**Tuning the uniaxial stress of WMoTe2Se2 (P3m1) through the strain along [11-20] under uniaxial stress**

To find the strain along [11-20] under uniaxial stress at which WMoTe2Se2 (P3m1) has a uniaxial stress of 1.130 GPa, within 0.200 GPa, a series of rev-vdW-DF2 calculations was run in VASP. Only the settings -1.5, -0.75, +0.75 and +1.5 % were available for the runs.

We start at +1.5 %, where the calculation yields 2.048 GPa. At this point the result is too high. It is known that more stretching needs more tensile stress. This points the search toward +0.75 %, where the value is 1.061 GPa.

The result lies within the tolerance, and the search is complete after two runs. Interpolation between the calculated runs gives about +0.802 % as the setting for exactly 1.130 GPa.